We look for the pressure at which HfTi6C7 (R-3m) has a volume per atom of 9.788 Å³. A deviation of up to 0.020 Å³ is accepted. The calculations use GFN1-xTB in tblite 0.8.0. Calculations are available only at 0, 4, 8 and 12 GPa.

We begin with a run at 12 GPa. This gives 9.650 Å³.

At this point the value is too low. The relevant fact is that pressure lowers the volume per atom. This points to 8 GPa as the next setting. The run gives 9.782 Å³. This value, 9.782 Å³ at 8 GPa, lies within the tolerance. The search ends here after two runs.